## A crystal with a target basal-plane phonon-limited resistivity at 300 K among crystals of space group P-3m1

Which of 10 crystals of space group P-3m1 has a basal-plane phonon-limited resistivity at 300 K of 59 μΩ cm, within 2 μΩ cm? I calculated the basal-plane phonon-limited resistivity at 300 K for one candidate at a time, using r2SCAN in the unnamed code. The Drude plasma energy for each candidate, from earlier calculations:

```json
[
  {"candidate": "AuPdSn2", "Drude plasma energy (eV)": 7.0},
  {"candidate": "WMo2", "Drude plasma energy (eV)": 7.9},
  {"candidate": "Ti3C2N", "Drude plasma energy (eV)": 5.1},
  {"candidate": "Al3NiCu2", "Drude plasma energy (eV)": 6.7},
  {"candidate": "ZrNb2C3", "Drude plasma energy (eV)": 5.4},
  {"candidate": "HfNb2C3", "Drude plasma energy (eV)": 5.3},
  {"candidate": "Y3Mg2Sn", "Drude plasma energy (eV)": 2.5},
  {"candidate": "TiNb2C3", "Drude plasma energy (eV)": 6.2},
  {"candidate": "Lu3Sb2S", "Drude plasma energy (eV)": 3.5},
  {"candidate": "Zr2PC", "Drude plasma energy (eV)": 3.5}
]
```

In earlier results for crystals of space group P-3m1, the basal-plane phonon-limited resistivity at 300 K was mostly lower where the Drude plasma energy was higher. I took this as the guide for the search.

The first candidate is TiNb2C3, with a basal-plane phonon-limited resistivity at 300 K of 23 μΩ cm. The result is below the target, so I took Lu3Sb2S, with a lower Drude plasma energy of 3.5 eV. It gives 33 μΩ cm. The value is too low, so a lower Drude plasma energy is needed. Y3Mg2Sn, at 2.5 eV, gives 58 μΩ cm. This is the crystal I was looking for, so the search ends here.